For ScInO3 (R32), the pressure is sought that gives a change in volume per atom of -4.1 % to within 0.1 %. Each setting is evaluated with PBEsol in VASP. Calculations are available only at 2, 4, 6 and 8 GPa, so the question can be answered only for these settings.

At 2 GPa, the initial calculation yields -1.1 %. Because the opening run at the extreme end of the range already produced a value above the target, the search could move in one direction only. At 6 GPa the result was -3.2 %. Drawing a straight line through the two most recent results puts the target near 7.7 GPa. The closest setting that can be used, 8 GPa, yields -4.1 %. The result is close enough to the target value of -4.1 %, so the search ends after three runs.